# Worked example: choosing among crystals that contain gold by degree of spin polarisation near the Fermi level

In this exercise we search among 8 crystals that contain gold for one whose degree of spin polarisation near the Fermi level is 53.96 % within 2.00 %. Each candidate is calculated in turn with LDA in GPAW.

For each candidate, the mean nearest-neighbour distance has been calculated before, and we gather these values in the table below.

| candidate | structure | mean nearest-neighbour distance (Å) |
|---|---|---|
| MnAlAu2 | Heusler | 2.704 |
| MnAu | CsCl type | 2.689 |
| Co3Au3Sn2 | R3m | 2.553 |
| Co3Au | Cu3Au type | 2.559 |
| Ni3Au | Cu3Au type | 2.555 |
| Mn2AuPd | Heusler | 2.666 |
| VAu3 | Cu3Au type | 2.849 |
| MnAu2Sn | Heusler | 2.828 |

Earlier results for crystals that contain gold show that mean nearest-neighbour distance and degree of spin polarisation near the Fermi level mostly move in opposite directions, so that a larger mean nearest-neighbour distance tends to go with a smaller value of degree of spin polarisation near the Fermi level. We use this to guide the choice among the candidates.

For Co3Au, our first candidate, the result is 74.32 %.

The value lies above the target, so the next candidate should have a larger mean nearest-neighbour distance. We take MnAu, with 2.689 Å, and obtain 54.17 %.

This is the crystal we were looking for, and it took two runs to find it.